### Matching a required band gap across crystals that contain indium

Which of the 11 crystals that contain indium has a band gap of 2.2 eV, within 0.1 eV? To answer this, candidates were calculated one after another with LAK in VASP. All calculations were carried out on structures relaxed beforehand with r2SCAN.

The mean atomic mass, which is already known for every candidate, is listed below.

| candidate | mean atomic mass (u) |
|---|---|
| In4NiAu (P4/mmm) | 119.16 |
| Y3In2N5 (Immm) | 56.64 |
| LaInO3 (Pnma) | 60.35 |
| AlGa3InP5 (R3m) | 50.58 |
| AlInAsP (Pmn2_1) | 61.92 |
| ScAl2InSe6 (Cm) | 68.76 |
| GaIn3P4 (P3m1) | 67.26 |
| GaInN2 (Pna2_1) | 53.14 |
| InCu3PdBi (P-6m2) | 103.48 |
| InTlAg2S4 (I-4) | 82.90 |
| AlIn2AsN4 (I-4) | 48.45 |

Among crystals that contain indium, earlier results show that a higher mean atomic mass generally goes with a smaller band gap. This trend guided the choice of candidates. The search started with LaInO3, yielding 3.8 eV. The result lies above the target. The next candidate, InCu3PdBi, has a higher mean atomic mass (103.48 u) and gave 0.0 eV. Joining the last two results by a straight line gives a mean atomic mass of approximately 78.51 u for the target. The candidate nearest to this, InTlAg2S4 (82.90 u), returned 0.5 eV. The result lies below the target. The next candidate, AlInAsP, has a lower mean atomic mass (61.92 u) and gave 2.2 eV. This crystal thus satisfies the target of 2.2 eV and concludes the search.